## Finding a crystal among crystals of space group Cmmm that has the wanted Young's modulus

We looked for a crystal with a Young's modulus of 215.70 GPa, give or take 20.00 GPa, among 12 crystals of space group Cmmm. Candidates were calculated one by one with PBEsol in VASP 6.6.1.

Earlier calculations have already provided the mean nearest-neighbour distance for all candidates. They are:

| candidate | mean nearest-neighbour distance (Å) |
|---|---|
| Si3GeO8 | 1.7828 |
| TaSi | 2.5797 |
| Al3In | 2.9719 |
| W3MoSi8 | 2.5912 |
| In3Pb | 3.2687 |
| TaCo2Mo | 2.6238 |
| YNbO4 | 2.0171 |
| ZrHf3N4 | 2.2384 |
| Al3Ga | 2.8359 |
| ScNbO4 | 1.9916 |
| NbGaO4 | 1.9747 |
| HfTi2CrN4 | 2.0979 |

For crystals of space group Cmmm, earlier results point to a rule: a larger mean nearest-neighbour distance usually means a lower Young's modulus. That guides the choice of candidates. Starting with Al3In, we get 47.07 GPa. The result is below the target, so the next candidate should have a smaller mean nearest-neighbour distance. W3MoSi8, with 2.5912 Å, comes out at 460.69 GPa. From the last two results, a straight line suggests a mean nearest-neighbour distance of roughly 2.8167 Å. We try Al3Ga (2.8359 Å), the nearest remaining, and get 58.32 GPa. Going by a linear estimate through the last two results, the target needs a mean nearest-neighbour distance of about 2.7402 Å. Next is TaCo2Mo, closest at 2.6238 Å, which gives 226.87 GPa. So this is the crystal we were looking for.